For TaVSb2O10 (Amm2), I'm looking for the biaxial strain in the (010) plane that gives a volume per atom of 15.9 Å³ ± 0.1 Å³, using PBEsol in VASP. The runs are limited to the following settings: 0, +0.75, +1.5 and +2.25 %.

First run at +0.75 %: 16.1 Å³. The value so far is too high. Since stretching a crystal usually gives it more volume, the next run goes to 0 %, which gives 15.9 Å³. That is within the tolerance, so the search stops here.